This search looks for the pressure that gives CS2 (Pbcn) a minimum direct gap of 2.89 eV, allowing 0.02 eV. All runs are done in VASP 6.6.1 with EV93. All calculations start from structures relaxed earlier with HSE06+D3. Only the settings 0, 0.5, 1, 1.5 and 2 GPa are accessible to the calculations.

Run 1 is made at 0 GPa. Result: 3.24 eV.

Because the starting setting lies at the edge of the range and its result is too high, the remaining settings all lie on one side. Of these, 1 GPa is run next and yields 2.97 eV.

Fitting a straight line to the last two results puts the target near 1.30 GPa. The run is made at 1.5 GPa, the nearest available setting, and gives 2.89 eV.

This is within the tolerance of the target, and the search stops after three runs.